**Looking for the right effective hole mass among crystals of four elements**

We're looking among 12 crystals of four elements for one with an effective hole mass of 0.792 mₑ, to within 0.080 mₑ. We work through them one by one, using PBEsol+D3(BJ) in SIESTA. Here is the minimum direct gap of each candidate, from earlier calculations:

| candidate | structure | minimum direct gap (eV) |
|---|---|---|
| Zn2HgTe2Se | I-4m2 | 0.381 |
| Cs2NaBiF6 | Fm-3m | 5.195 |
| NaMgHBr2 | Pmmm | 4.096 |
| Mg2ZnCdSe4 | P3m1 | 1.468 |
| BaCdC2O6 | R-3m | 2.732 |
| Cs2AgBiF6 | Fm-3m | 3.296 |
| BaCaC2O6 | R-3m | 4.298 |
| Zn6Cd2SeS7 | Cm | 1.689 |
| AlGa2As2P | I-4m2 | 1.488 |
| Al4GaSb2As3 | I-4m2 | 0.734 |
| Mg2ZnCdO4 | P3m1 | 0.903 |
| AlGa6Sb2As5 | Cm | 0.343 |

Earlier results for crystals of four elements show that those with a larger minimum direct gap mostly have a larger effective hole mass. We can use that to guide the choice. We start with NaMgHBr2, and its effective hole mass comes out at 1.064 mₑ. Since the result is above the target, we pick Cs2AgBiF6 with its smaller minimum direct gap of 3.296 eV. That gives 0.762 mₑ. This one meets the target of 0.792 mₑ within the tolerance, which makes it the crystal we were after.